The aim is the biaxial strain in the (100) plane at which SiO2 (I-42d) has a minimum direct gap of 5.769 eV, to within 0.030 eV. Calculations use optB88-vdW in VASP. Geometries come from a prior relaxation with HSE06. Only the settings -2.4, -1.2, 0, +1.2 and +2.4 % are available for calculation, and no values in between can be run.

A first run at 0 % yields 5.643 eV. Since the result is too low and a single run says nothing about direction, +1.2 % is tried next. The result is 5.503 eV. A straight line through the last two runs reaches the target at about -1.1 %. The nearest available setting, -1.2 %, gives 5.761 eV. This is within the tolerance. The search is complete after three runs.